The question is at which share of Mg replaced by Zn the lattice parameter c of MgAg (R-3m) equals 13.6659 Å, to within 0.0030 Å. It is answered by PET-MAD-S 1.6 calculations carried out in UPET. Runs are available only at the following settings: 0, 6.25, 12.5 and 25 %.

At 12.5 %, the calculated value is 13.6230 Å.

Since the value falls short of the target and a single point gives no slope, a run at 0 % follows. Result: 13.6640 Å. This value lies within the tolerance around the target of 13.6659 Å, so the search stops here.